# A target mean nearest-neighbour distance among crystals that contain carbon

The search covers 12 crystals that contain carbon and looks for a mean nearest-neighbour distance of 1.80 Å, allowing 0.02 Å. Candidates are calculated singly with r2SCAN, using the unnamed plane-wave code.

For all candidates the mean atomic mass is known in advance, as the following table shows.

| candidate | structure | mean atomic mass (u) |
|---|---|---|
| SnC7 | P3m1 | 25.35 |
| ZrSiC2 | P3m1 | 35.83 |
| Zr8Mo4CN3 | P-3m1 | 72.98 |
| Zr4CN3 | Cmmm | 52.37 |
| Zr4C3O | R-3m | 52.12 |
| SiGe4Sn3C8 | Fmm2 | 48.18 |
| Nb4CN3 | P-3m1 | 53.21 |
| Ti5SnC6 | C2/m | 35.84 |
| ZrTiCN | R3m | 41.28 |
| TaWCN | P-6m2 | 97.70 |
| Hf2TiCN2 | P-3m1 | 74.15 |
| AlWC2 | P3m1 | 58.71 |

Earlier results for crystals that contain carbon indicate that a higher mean atomic mass mostly goes with a larger mean nearest-neighbour distance, and the workflow uses this to choose among the candidates.

1. The first candidate is ZrTiCN, whose mean nearest-neighbour distance comes out as 2.21 Å.
2. With the last result too high, SnC7 is chosen next for its lower mean atomic mass of 25.35 u. Its calculation gives 1.64 Å.
3. A straight line through the last two results puts the target at a mean atomic mass of about 29.82 u. Of the remaining candidates, ZrSiC2 comes closest with 35.83 u, and it gives 1.98 Å.

No crystal found in the search reaches 1.80 Å, and the workflow therefore closes after three runs. Following the rule used to choose candidates, and in light of the values already computed, the mean atomic mass of the wanted crystal is expected to lie between 25.35 u and 35.83 u. None of the untried candidates does, so the search ends with SnC7's 1.64 Å as the closest result.